## Searching among crystals of space group Pm for a prescribed maximum atomic spin moment

Which of 15 crystals of space group Pm attains a maximum atomic spin moment of 3.33 μB, within a tolerance of 0.10 μB? Candidates are calculated in turn, at the r2SCAN level in VASP. The calculations start from structures that had been relaxed with PBEsol.

The density of states near the Fermi level of every candidate is already known from previous calculations. The values are as follows.

```json
[
  {"candidate": "MnFe3B4", "DOS within 0.2 eV of the Fermi level (states/eV per atom)": 0.54},
  {"candidate": "MnCo2NiB4", "DOS within 0.2 eV of the Fermi level (states/eV per atom)": 0.30},
  {"candidate": "Co5Pd3", "DOS within 0.2 eV of the Fermi level (states/eV per atom)": 0.70},
  {"candidate": "CoRu3Si3Ge", "DOS within 0.2 eV of the Fermi level (states/eV per atom)": 0.51},
  {"candidate": "V3PtSi4", "DOS within 0.2 eV of the Fermi level (states/eV per atom)": 0.54},
  {"candidate": "NiPt2RuSi4", "DOS within 0.2 eV of the Fermi level (states/eV per atom)": 0.26},
  {"candidate": "Co3IrSi4", "DOS within 0.2 eV of the Fermi level (states/eV per atom)": 0.28},
  {"candidate": "Fe4CoPd", "DOS within 0.2 eV of the Fermi level (states/eV per atom)": 0.60},
  {"candidate": "FeCo2Pd5", "DOS within 0.2 eV of the Fermi level (states/eV per atom)": 0.72},
  {"candidate": "VMnS2O2", "DOS within 0.2 eV of the Fermi level (states/eV per atom)": 0.36},
  {"candidate": "MnCrB7C", "DOS within 0.2 eV of the Fermi level (states/eV per atom)": 0.26},
  {"candidate": "CoIr5Si2Ge", "DOS within 0.2 eV of the Fermi level (states/eV per atom)": 0.53},
  {"candidate": "ZrIrMo2Si4", "DOS within 0.2 eV of the Fermi level (states/eV per atom)": 0.50},
  {"candidate": "Fe3CoB4", "DOS within 0.2 eV of the Fermi level (states/eV per atom)": 0.59},
  {"candidate": "MnFe5Co2NiPt", "DOS within 0.2 eV of the Fermi level (states/eV per atom)": 0.56}
]
```

The choice is guided by earlier results for crystals of space group Pm, in which the maximum atomic spin moment is mostly larger where the density of states near the Fermi level is higher.

The first candidate is Co3IrSi4, whose maximum atomic spin moment comes out at 0.57 μB.

This is too low, so a crystal with a higher density of states near the Fermi level is taken next: Co5Pd3, whose density of states near the Fermi level is 0.70 states/eV per atom. It gives 2.02 μB.

The next candidate, FeCo2Pd5, has a higher density of states near the Fermi level, namely 0.72 states/eV per atom, since the last result was too low. Its value is 3.27 μB.

The target of 3.33 μB is matched to within the tolerance, and the search among the crystals stops here.